The question was which of 9 crystals that contain tellurium has a Debye temperature of 245 K, to within 10 K. I calculated the Debye temperature for one candidate at a time with SevenNet-l3i5 in SevenNet.

We already have the mean atomic mass for all of them, as listed here.

| candidate | mean atomic mass (u) |
|---|---|
| Al2GaCd3Bi3Te3 (Cm) | 123 |
| Ca2ZrTeO6 (C2/m) | 39 |
| Ge2SnTeSe2 (P-3m1) | 92 |
| TaTeF2 (P4/mmm) | 87 |
| Na2ZnTe2 (P2_1/c) | 73 |
| Mg2TeS (P4/mmm) | 52 |
| Zn4TeSeS2 (Cm) | 67 |
| Zn2Cd2Te2SeS (Amm2) | 90 |
| WTeO6 (P4mm) | 51 |

Among crystals that contain tellurium, a higher mean atomic mass usually goes with a lower Debye temperature, at least in earlier results. That steered which candidates I picked.

Na2ZnTe2 was calculated first and gave a Debye temperature of 146 K.

That is too low, so the next candidate had a lower mean atomic mass: WTeO6, at 51 u. It gave 589 K.

A linear estimate based on the last two runs points to a mean atomic mass of about 68 u, so I took Zn4TeSeS2, whose mean atomic mass of 67 u is the nearest remaining. It gave 243 K.

So this is the crystal in question, and the search ended after three runs.